The question is this. At which pressure does the density of Mg2Si (antifluorite) reach 2.072 g/cm³, within 0.008 g/cm³? We answer it with calculations using PET-OMAD-S in UPET. The choice is restricted. Runs are possible at 0, 1.5, 3 and 4.5 GPa, and not at values in between.

The search begins at 0 GPa, and this run gives 2.016 g/cm³. Here the result is too low. Since pressure raises the density, we can tell where to look rather than guess. The next run uses 1.5 GPa, and it yields 2.073 g/cm³. This is within the tolerance of the target, so the search ends after two runs.